### Which of the crystals that contain chlorine has the wanted band gap

Here we look for a crystal among 16 crystals that contain chlorine with a band gap of 5.1 eV, within 0.2 eV, calculating the band gap with HSE06@PBE in GPAW candidate by candidate. The structures used here come from an earlier relaxation with PBE+D3(BJ).

Below is the mean atomic mass of each candidate, known beforehand.

| candidate | structure | mean atomic mass (u) |
|---|---|---|
| BiSCl | Pnma | 92 |
| InSbI3Cl3 | P3 | 90 |
| TaAsCl8 | P2 | 54 |
| MgHgBr2Cl2 | Cm | 76 |
| Mg2BrCl3 | P3m1 | 39 |
| MgCdCl4 | P2/m | 46 |
| Cd2BrCl3 | P3m1 | 69 |
| ZnHgCl4 | P-4m2 | 68 |
| AuCl | P4_2/ncm | 116 |
| Mg2BrCl3 | Pm | 39 |
| InAuCl4 | C2/m | 76 |
| Cd2HgCl6 | C2/m | 71 |
| MgCdCl4 | C2/m | 46 |
| AsPN2Cl4 | Cm | 34 |
| Ag4I3Cl | P3m1 | 106 |
| BaCl2 | P-62m | 69 |

As a guide, earlier results show that crystals that contain chlorine with a higher mean atomic mass mostly have a smaller band gap.

First up is Cd2BrCl3, with a result of 4.0 eV. The value falls short, so the search turns to MgCdCl4 (P2/m), whose mean atomic mass is lower at 46 u. Its result is 5.2 eV. That matches 5.1 eV within the tolerance, so this crystal is the one sought, found after two runs.